## Tuning the Poisson's ratio of YGaN2 (P3m1) by biaxial strain in the (11-20) plane

The question here concerns YGaN2 (P3m1): for what biaxial strain in the (11-20) plane is its Poisson's ratio equal to 0.3806, within 0.0006? I address it with PBEsol, as implemented in Quantum ESPRESSO. The available data are limited to the settings -2.25, -1.5, -0.75 and 0 %.

I started the search at 0 %, where the value comes out as 0.3688. I began at one end of the range of settings, and the result there was too low. All remaining candidates lie on the opposite side, so the second run uses -0.75 %. It gives 0.3726.

On a linear estimate from the last two runs, the target lies at about -2.33 %. The next run was therefore at -2.25 %, which is as close as the settings allow, and it gives 0.3804. This lies within the tolerance of the target, so I end the search here, after three runs.